At which share of V replaced by Ta does the density of V3MoO8 (Cm) come to 6.290 g/cm³, within 0.200 g/cm³? Calculations with r2SCAN in the unnamed plane-wave code are used to answer this. The available settings were limited to 0, 33.3, 66.7 and 100 %.

Starting at 33.3 %, the calculation gives 5.538 g/cm³.

This is too low, and one run does not show which way to go, so a second run is made at 0 %. It gives 4.401 g/cm³.

Drawing a straight line through the last two results puts the target at about 55 %. Of the available settings, 66.7 % is nearest, and it gives 6.750 g/cm³.

No available setting reaches the target of 6.290 g/cm³ within the tolerance. It lies between the results for the neighbouring settings 33.3 % and 66.7 %, but neither comes close enough. The closest is 66.7 %, with 6.750 g/cm³, and a straight line between the two results reaches 6.290 g/cm³ at about 54 %.